We want the pressure at which Li2TiGeO5 (P4/nmm) has a minimum direct gap of 3.93 eV. A deviation of up to 0.02 eV is acceptable. The calculations use PBEsol in Quantum ESPRESSO 7.5. Only the settings 0, 5, 10 and 15 GPa are open to us.

The starting point is 0 GPa. There the value is 3.89 eV.
The search starts at the edge of the range of settings. That first value is already too low. So every remaining candidate lies on one side. Next comes 10 GPa. The result is 4.09 eV.
Between 0 GPa and 10 GPa the value crosses the target. So we choose 5 GPa next, which gives 4.00 eV.
The target, 3.93 eV, falls between the results for 0 GPa and 5 GPa. These two settings are neighbours. Neither run comes within the tolerance. 0 GPa is closest, with 3.89 eV. Linear interpolation puts the target at about 1.8 GPa.